### A search of crystals that contain indium for a specified formation energy

Among 13 crystals that contain indium, we look for a formation energy of -0.9581 eV/atom, within 0.0600 eV/atom, by computing one candidate at a time with LDA in CP2K.

Earlier calculations give the following values of volume per atom for the candidates.

| candidate | volume per atom (Å³) |
|---|---|
| InN (zinc blende) | 15.287 |
| In3P2N (P3m1) | 21.499 |
| ScInO3 (P3m1) | 11.382 |
| Sc2InN3 (Pmmm) | 11.409 |
| InBAsP (Pmm2) | 18.349 |
| GaIn2Sb2As (I-4m2) | 29.675 |
| Ga3In3Sb2As4 (Cm) | 26.775 |
| Al10GaInP6N6 (P1) | 14.871 |
| GaIn3As2P2 (Pmm2) | 24.813 |
| InAlN2 (Pmn2_1) | 12.486 |
| GaIn2Sb2As (Pmn2_1) | 29.625 |
| AlGaIn2Sb4 (Pm) | 30.788 |
| Zr2InC (P6_3/mmc) | 17.488 |

In earlier results for crystals that contain indium, crystals with a larger volume per atom mostly show a higher formation energy. The search relies on this trend.

The search begins with Ga3In3Sb2As4, which yields -0.1825 eV/atom. The result lies above the target, which points to In3P2N with its smaller volume per atom of 21.499 Å³. It yields -0.0582 eV/atom. In3P2N departs from the expected trend and moves the value away from the target. Other factors than the volume per atom play a role, and the search continues. Since the result is too high, the next candidate has a smaller volume per atom. InAlN2 (12.486 Å³) gives -0.9239 eV/atom. The crystal thus meets the target of -0.9581 eV/atom, and no further candidate is needed.